The goal is a volume per atom of 15.49 Å³ for TaGa3 (I4/mmm), with a tolerance of 0.04 Å³, and the setting we vary is the biaxial strain in the (001) plane. Each run is a PBEsol calculation in VASP. The set of possible runs is limited to -1, 0, +1 and +2 %.

The first run, at 0 %, gives 15.40 Å³. The current value is too low. It is known that stretching a crystal usually gives it more volume. Following that, the next setting is +2 %, with a result of 15.85 Å³. We've bracketed the target between 0 % and +2 %. So we go to +1 %, between the two, and get 15.62 Å³. The search stops with no setting found. The two neighbours 0 % and +1 % bracket the target, 15.49 Å³, but both results are outside the tolerance. We report 0 % as the closest, at 15.40 Å³, and note that a straight line between the two results reaches the target at about +0.4 %.